Search over strain along [001] under uniaxial stress for a target minimum direct gap of FeSe2 (Pnnm)

The question was at which strain along [001] under uniaxial stress the minimum direct gap of FeSe2 (Pnnm) reached 0.66 eV, within 0.01 eV. I answered it with calculations using LDA in SIESTA. Only the settings -1, 0, +1 and +2 % were available for runs, so I could not check anything in between.

The starting point was 0 %, and the run there gave 0.72 eV.
Too high, and one point was not enough to know the direction. A second run at −1 % gave 0.66 eV.
With that run inside the tolerance, the search was complete after two runs.